## Finding a target Young's modulus among crystals of space group I4mm

The aim was to find which of 11 crystals of space group I4mm had a Young's modulus of 68.5 GPa, within 8.0 GPa. The Young's modulus was calculated for one candidate at a time with PET-MAD-S 1.6 in UPET. The table below lists the volume per atom of the candidates, taken from earlier calculations.

| candidate | volume per atom (Å³) |
|---|---|
| Zr3Hf3TiN7 | 11.619 |
| Cs2InAgClF5 | 20.765 |
| AlGaInSb3 | 26.922 |
| Cd5TeSe2S2 | 23.162 |
| SrPd2GeAs | 19.850 |
| AlGaInN3 | 10.875 |
| SrPd2AsP | 18.805 |
| AlGaInP3 | 19.385 |
| AlGaInAs3 | 21.622 |
| TiCu4W3 | 14.014 |
| AlWBi | 18.674 |

The choice of the next candidate was guided by earlier results for crystals of space group I4mm: in these, a larger volume per atom was mostly found together with a lower Young's modulus. The search began with Zr3Hf3TiN7, whose Young's modulus came out as 331.7 GPa. The value exceeded the target, so the search moved to a larger volume per atom, taking Cd5TeSe2S2 (23.162 Å³). It gave 68.5 GPa. This crystal met the target of 68.5 GPa and was therefore the one sought.